Calculations with TPSS in VASP 6.6.1, carried out for one candidate at a time, are used to find which of 13 crystals of the NiAs type has a lattice parameter a of 3.137 Å within 0.040 Å.

The mean atomic mass of each candidate is already known and is listed below.

<table>
<tr><th>candidate</th><th>mean atomic mass (u)</th></tr>
<tr><td>AlSb</td><td>74.4</td></tr>
<tr><td>InN</td><td>64.4</td></tr>
<tr><td>NiSe</td><td>68.8</td></tr>
<tr><td>TaS</td><td>106.5</td></tr>
<tr><td>VS</td><td>41.5</td></tr>
<tr><td>CoS</td><td>45.5</td></tr>
<tr><td>NbN</td><td>53.5</td></tr>
<tr><td>GaP</td><td>50.3</td></tr>
<tr><td>NbAs</td><td>83.9</td></tr>
<tr><td>NbP</td><td>61.9</td></tr>
<tr><td>NiBi</td><td>133.8</td></tr>
<tr><td>LiBi</td><td>108.0</td></tr>
<tr><td>NbC</td><td>52.5</td></tr>
</table>

Among crystals of the NiAs type, a higher mean atomic mass has in earlier results mostly gone together with a larger lattice parameter a, and the selection follows this relation.

The first candidate is NiSe, with a lattice parameter a of 3.680 Å.

The value lies above the target. The search therefore moves to CoS, with a lower mean atomic mass of 45.5 u, and obtains 3.319 Å.

A result above the target calls for a crystal with a lower mean atomic mass. The next candidate, VS (41.5 u), gives 3.160 Å.

This crystal thus meets the target of 3.137 Å within the tolerance and ends the search after three runs.